The aim is to find, among 8 films that contain indium, one with an ionisation energy of 5.258 eV (tolerance 0.070 eV). Each candidate is calculated in turn with PBE in Quantum ESPRESSO.

The band gap of each candidate is known from earlier calculations:

```json
[
  {"candidate": "Sc2AlInN4(11-20)", "crystal structure": "P3m1", "film": "5.2 Å", "band gap (eV)": 1.18},
  {"candidate": "Al3In2Sb4As(11-20)", "crystal structure": "R3m", "film": "8.9 Å", "band gap (eV)": 0.87},
  {"candidate": "Al2Ga3InN6(100)", "crystal structure": "–", "film": "10 Å, In at the surface", "band gap (eV)": 1.47},
  {"candidate": "In2SbAs(11-20)", "crystal structure": "R3m", "film": "9.1 Å", "band gap (eV)": 0.67},
  {"candidate": "LiInTe2(110)", "crystal structure": "I-42d", "film": "9.2 Å", "band gap (eV)": 1.67},
  {"candidate": "YSc2InN4(100)", "crystal structure": "I-4m2", "film": "9.4 Å", "band gap (eV)": 0.89},
  {"candidate": "InAlN2(100)", "crystal structure": "Pna2_1", "film": "5.8 Å", "band gap (eV)": 1.22},
  {"candidate": "Sc2InN3(001)", "crystal structure": "Immm", "film": "14.5 Å", "band gap (eV)": 0.40}
]
```

The choice is guided by earlier results for films that contain indium, where a larger band gap mostly came with a higher ionisation energy. Sc2AlInN4(11-20) first: 4.405 eV. Too low. Moving to a larger band gap, I ran LiInTe2(110) (band gap 1.67 eV) and got 5.607 eV. From a straight-line estimate the target should lie at a band gap of about 1.53 eV. Next is Al2Ga3InN6(100) (1.47 eV), giving 5.464 eV. Linear estimate from the last two points: band gap about 1.18 eV. Nearest candidate left: InAlN2(100) at 1.22 eV. Result: 5.345 eV. Nothing found. Going by the data collected and the rule the search follows, the window for band gap is 1.18 eV to 1.22 eV, and no remaining candidate sits inside it. The nearest value came from InAlN2(100): 5.345 eV.